Which of 13 crystals that contain silver has an elastic constant C44 of 26.45 GPa, within 2.00 GPa? To answer this, the elastic constant C44 is calculated with SevenNet-0 in SevenNet for one candidate after another. Earlier calculations give the volume per atom of each candidate, as listed below.

```json
[
  {"candidate": "NiAgRu2 (P4mm)", "volume per atom (Å³)": 14.123},
  {"candidate": "NiAg3 (Cu3Au type)", "volume per atom (Å³)": 16.202},
  {"candidate": "Ag2SnF6 (P-31m)", "volume per atom (Å³)": 16.278},
  {"candidate": "Al4CoAgRu2 (R-3m)", "volume per atom (Å³)": 13.696},
  {"candidate": "Al2CuAg (P-6m2)", "volume per atom (Å³)": 15.554},
  {"candidate": "Cs2AgAsCl6 (Fm-3m)", "volume per atom (Å³)": 29.845},
  {"candidate": "PrAl2Ag2 (P4/nmm)", "volume per atom (Å³)": 20.963},
  {"candidate": "YAgTeO (R3m)", "volume per atom (Å³)": 20.780},
  {"candidate": "Ag3Br2F (P-3m1)", "volume per atom (Å³)": 21.390},
  {"candidate": "Al5CuAg (P-6m2)", "volume per atom (Å³)": 15.960},
  {"candidate": "AlCuAgRh (F-43m)", "volume per atom (Å³)": 14.519},
  {"candidate": "AlNiCuAg (F-43m)", "volume per atom (Å³)": 13.577},
  {"candidate": "LiTaNbAgO6 (R3)", "volume per atom (Å³)": 12.044}
]
```

Earlier results for crystals that contain silver show that those with a larger volume per atom mostly have a lower elastic constant C44. This guides the choice of candidates.

The search begins with Al4CoAgRu2. Its elastic constant C44 is 48.91 GPa. Since the value is too high, the next choice is YAgTeO, with a larger volume per atom of 20.780 Å³. The result is 18.46 GPa. This is too low, so the next candidate has a smaller volume per atom: Ag2SnF6, whose volume per atom is 16.278 Å³. It gives 7.40 GPa. Contrary to the rule of thumb, Ag2SnF6 moved the result further from the target. This shows that the volume per atom is not all that matters. We continue. Since the value is too low, the next choice is NiAgRu2, with a smaller volume per atom of 14.123 Å³. The result is 71.10 GPa. A linear estimate puts the target at a volume per atom of about 15.634 Å³. Of the remaining crystals, Al2CuAg comes closest with 15.554 Å³, and its calculation gives 24.81 GPa. With this result, the search for a crystal near 26.45 GPa is complete.